Our task is to find the biaxial strain in the (001) plane that brings the volume per atom of TiWO5 (Pmn2_1) to 13.2 Å³, within 0.1 Å³. Each trial is a calculation with PBE, run in VASP 6.6.1. The choice is restricted. Runs are possible at -2.4, -1.2, 0, +1.2 and +2.4 %, and not at values in between.

The first run, at 0 %, gives 13.5 Å³.

Here the result is too high. Since stretching a crystal usually gives it more volume, we can tell where to look rather than guess. The next run uses -1.2 %, and it yields 13.4 Å³.

From the last two points, a straight line predicts the target at roughly -3.6 %. At -2.4 %, the nearest available setting, we get 13.2 Å³.

That is close enough to 13.2 Å³, and we can stop here.

The following table sums up the runs. They are listed in the same order as they were performed.

| strain (%) | volume per atom (Å³) |
|---|---|
| 0 | 13.5 |
| -1.2 | 13.4 |
| -2.4 | 13.2 |